### Cu2ZnSnS4 (I-42m): setting volume per atom by strain along [110] under uniaxial stress

Goal: find the strain along [110] under uniaxial stress at which the volume per atom of Cu2ZnSnS4 (I-42m) reaches 19.568 Å³, within 0.010 Å³. Calculations with PBEsol in VASP 6.6.1. Only 0, +0.75, +1.5 and +2.25 % are open for calculation.

The first calculation, at 0 %, returns 19.435 Å³. As stretching a crystal usually gives it more volume, a value that is too low calls for a step toward +0.75 %. That run gives 19.487 Å³. Straight-line estimate: +1.92 %. Next run at +2.25 %, the nearest available, returns 19.590 Å³. Next setting +1.5 %, between +0.75 % and +2.25 %. Result: 19.539 Å³. No setting meets the target. +1.5 % and +2.25 % are neighbours, and 19.568 Å³ lies between their results, but neither result is within tolerance. The closest is +2.25 % at 19.590 Å³. A straight line between the two results reaches 19.568 Å³ at about +1.93 %.